Here we search for the biaxial strain in the (0001) plane that gives GdScIn (P6_3/mmc) a density of 6.73 g/cm³, to within 0.02 g/cm³. The calculations are done with MACE-MPA-0, using MACE. Only the following settings are open to us for calculations: -1.6, -0.8, 0, +0.8 and +1.6 %. Any answer must come from one of these.

The search starts at +0.8 %, where the result is 6.54 g/cm³.

Let us use what we know from physics. The current value is too low, and stretching a crystal usually lowers its density. That points us toward 0 %, and the calculation gives 6.63 g/cm³.

If we draw a straight line through the last two results, it meets the target at roughly -0.89 %. We take the closest available setting, -0.8 %, and get 6.72 g/cm³.

This is close enough to the target of 6.73 g/cm³, so the search ends after three runs.